Among 10 crystals of space group P4/mmm, we look for one with a volume per atom of 16.7 Å³, within 0.4 Å³. The volume per atom is calculated with r2SCAN using VASP, for one candidate after another.

For each candidate we already know the mean atomic mass, as the following table shows.

| candidate | mean atomic mass (u) |
|---|---|
| Ta3Ge5 | 113 |
| Sn3PbSe3S | 104 |
| HfSnSe4 | 102 |
| HfNiSi2 | 73 |
| Ca2SnPbO6 | 50 |
| ScTlF4 | 54 |
| LiIn2Ag | 86 |
| Mg3ZnO4 | 25 |
| Sc2GaAg | 67 |
| YBi2ClO4 | 76 |

Among crystals of space group P4/mmm, earlier results show a general pattern: where the mean atomic mass is higher, the volume per atom is mostly larger as well. This helps guide the search.

First we calculate LiIn2Ag and obtain 19.9 Å³. Too high. HfNiSi2, with a lower mean atomic mass of 73 u, comes next. It yields 14.0 Å³. A straight line through the last two results puts the target at a mean atomic mass of about 79 u. Of the remaining candidates, YBi2ClO4 comes nearest, with 76 u, and gives 16.7 Å³. That is close enough to 16.7 Å³, and the search ends with this crystal.